This section finds the pressure that gives Na3PS4 (P-42_1c) a density of 2.620 g/cm³, within 0.020 g/cm³. All runs used LDA as implemented in VASP 6.6.1. Only 0, 1.5, 3 and 6 GPa are available as settings for the runs.

At 0 GPa, the result is 2.408 g/cm³.
The current result is too low. Because pressure raises the density, the search moved to 1.5 GPa, which gave 2.515 g/cm³.
From a straight line through the last two results, the target lies at about 3.0 GPa. At 3 GPa, the closest setting, the value is 2.608 g/cm³.
This is within the tolerance, and the search ends.